### Finding the thickness of a hydrogen-capped film with (10-11) faces that gives C (P6_3/mmc) a chosen minimum direct gap

For C (P6_3/mmc), the minimum direct gap depends on the thickness of a hydrogen-capped film with (10-11) faces. The search seeks a minimum direct gap of 2.103 eV, within 0.040 eV. The calculations use GPAW 26.7.0 with PBE. The possible settings are 4.8, 8.7, 12.5 and 16.4 Å. Values between them were not calculated.

The first run, at 12.5 Å, gives 2.195 eV. The result is too high. A second run at 8.7 Å shows the direction. It gives 2.427 eV. The value moved away from the target. So 16.4 Å, in the other direction, is tried next. It gives 2.092 eV. This is close enough to the target. The search took three runs in all.